# On the thickness of a film with (110) faces required for a target work function in Al2Cu (Immm)

For Al2Cu (Immm), the thickness of a film with (110) faces is sought at which the work function comes to 4.009 eV, with a tolerance of 0.006 eV. Each run uses PBE as implemented in VASP 6.6.1. The available runs are restricted to the settings 4.5, 6.8, 9 and 11.3 Å.

The first run, at 9 Å, gives 4.026 eV. This is above the target, and a single run does not show in which direction to move. A second run is therefore made at 4.5 Å. It gives 4.273 eV. The last step moved away from the target, so the next run is at 11.3 Å, on the other side. It gives 4.012 eV. With this result the target of 4.009 eV is met within the tolerance, and the search ends.